Selection by maximum atomic spin moment within a set of crystals of space group R-3m

This search covers 12 crystals of space group R-3m. The target is a maximum atomic spin moment of 0.70 μB, within 0.10 μB. LDA calculations in GPAW 26.7.0 are run for one candidate at a time. The atomic positions and cell shapes were taken from a prior PBEsol relaxation. The table below gives the density of states near the Fermi level of each candidate, taken from earlier calculations.

```
candidate   DOS within 0.2 eV of the Fermi level (states/eV per atom)
Mn2GaInNi4                                                       0.67
CoPt                                                             1.06
Ni5Cu3                                                           1.27
Mn2Co3S2                                                         0.81
LiNiO2                                                           0.61
Co5Cu3                                                           1.12
NiPt                                                             1.59
MnFe3                                                            1.26
FePd                                                             0.86
CoRu                                                             1.39
Fe2SeO                                                           0.89
CoPd                                                             1.11
```

For crystals of space group R-3m, earlier results link the density of states near the Fermi level and the maximum atomic spin moment. Where the density of states near the Fermi level is higher, the maximum atomic spin moment is mostly smaller. This guides the selection. Candidate one is Mn2Co3S2. Its calculated maximum atomic spin moment is 3.37 μB. Too high, so we move to a higher density of states near the Fermi level. The candidate is NiPt, at 1.59 states/eV per atom. The calculation yields 0.74 μB. This is the crystal that was looked for. No further candidates need to be checked.